# Screening crystals of three elements for a particular density of states near the Fermi level

The task is to find, among 13 crystals of three elements, one whose density of states near the Fermi level equals 0.784 states/eV per atom to within 0.040 states/eV per atom. Candidates are calculated one after another with LDA, using the unnamed code. Relaxation of the crystal structures preceded these calculations and was carried out with PBEsol. Each candidate's mean atomic mass is known from the outset and appears in the table below.

| candidate | structure | mean atomic mass (u) |
|---|---|---|
| Co3Rh2Ir | Cm | 96 |
| Fe3CoNi3 | Imm2 | 58 |
| MnFe2Ni5 | C222 | 58 |
| Ti3W3Sb2 | R32 | 117 |
| Fe2Co3Au3 | P4mm | 110 |
| Fe2Co3Ag3 | P4mm | 77 |
| Fe2Co3Cu3 | P4mm | 60 |
| BaMn2As2 | I4/mmm | 79 |
| Hf3W3Sb2 | R32 | 166 |
| La2InNi2 | P4/mbm | 102 |
| Fe3CoPd3 | I4mm | 78 |
| Fe2Co3Ni3 | P4mm | 58 |
| MnCoNi6 | R-3m | 58 |

The choice of candidates is guided by a trend seen in earlier results for crystals of three elements, in which a higher mean atomic mass is mostly accompanied by a lower density of states near the Fermi level.

For Hf3W3Sb2, the first crystal examined, the result is 0.445 states/eV per atom. The last result lies below the target, which points to a crystal with a lower mean atomic mass. Ti3W3Sb2, at 117 u, produces 0.482 states/eV per atom. Too low, then. Moving to a lower mean atomic mass leads to Co3Rh2Ir (96 u), for which the calculation returns 1.409 states/eV per atom. Linear estimation gives a mean atomic mass of about 110 u for the target. Among the candidates left, Fe2Co3Au3 lies nearest at 110 u, and its result is 0.801 states/eV per atom. The result identifies this crystal as the one sought, which concludes the search.